This search looked for a crystal among 12 crystals of space group Imm2 whose density came to 5.596 g/cm³ within 0.200 g/cm³, calculating each candidate in turn with MACE-MPA-0 in MACE.

For all candidates, the mean atomic mass had been known in advance:

| candidate | mean atomic mass (u) |
|---|---|
| Mg2Zn2CdTe5 | 92.98 |
| Zn4CdO5 | 45.39 |
| Rb2Al2As2O7 | 37.44 |
| TaVP2 | 73.46 |
| Al3Ga2Sb4As | 78.24 |
| Si9Ge5 | 43.99 |
| In3As2P | 87.55 |
| Al2CoNi2 | 46.06 |
| ZrSiGeSnO8 | 36.55 |
| TaReTe2S2 | 114.41 |
| Si5Ge | 35.51 |
| FePt | 125.46 |

Since earlier results for crystals of space group Imm2 had mostly paired a higher mean atomic mass with a higher density, this relation was used to pick the next candidate.

The first candidate was FePt, with a density of 14.753 g/cm³.

The value lay above the target. Si5Ge, with a lower mean atomic mass of 35.51 u, was calculated next and gave 2.824 g/cm³.

A straight line through the last two results put the target at a mean atomic mass of about 56.41 u. Of the remaining candidates, Al2CoNi2 (46.06 u) came nearest and gave 6.361 g/cm³.

Following a straight line through the two latest results, the target lay at a mean atomic mass of about 43.78 u. Si9Ge5, at 43.99 u, was the nearest of those left and gave 3.419 g/cm³.

Since the value was below the target, the search moved to a higher mean atomic mass with Zn4CdO5, at 45.39 u, which gave 5.708 g/cm³.

The result matched the target of 5.596 g/cm³ within the tolerance, so this crystal was the one sought.